Among 12 crystals of space group P6/m, which reaches a volume per atom of 9.40 Å³ to within 0.06 Å³? Calculations with VASP at the PBE level, one crystal at a time, decide it. Listed below is the mean atomic mass of each candidate, already known:

| candidate | mean atomic mass (u) |
|---|---|
| Nb7Ni6B8 | 51.9 |
| Ta7Co6B8 | 81.3 |
| V7Ni6B8 | 37.9 |
| Ta7Mn6B2C6 | 80.5 |
| V7Ni6C8 | 38.3 |
| Ta7Co6C8 | 81.7 |
| TaNb6Co6C8 | 56.6 |
| Nb7Mn6B2C6 | 51.1 |
| Cr7Ru6C8 | 50.8 |
| Nb7Mn6B6C2 | 50.9 |
| Ta6NbMn6C8 | 76.4 |
| NbCr6Ru6B8 | 52.3 |

The choice is guided by earlier results for crystals of space group P6/m: where the mean atomic mass is higher, the volume per atom is mostly larger.

The search begins with NbCr6Ru6B8, at 10.25 Å³. Since the value is too high, we pick V7Ni6B8 with its lower mean atomic mass (37.9 u) and obtain 9.39 Å³. That is within tolerance. This crystal is the one looked for, and the search ends.